The goal is the thickness of a film with (110) faces that brings the band gap of NaC (I4_1/acd) to 4.42 eV, within 0.02 eV. We calculate with HSE06@PBE in GPAW. We take the crystal structures from relaxations carried out with PBE. The data set contains runs at 4.8, 7.2, 9.6 and 12 Å only.

At 9.6 Å, the first calculation yields 4.55 eV. The value lies above the target. A single run cannot tell the direction, so we try 12 Å next and obtain 4.43 eV. With this result inside the tolerance, the search is complete.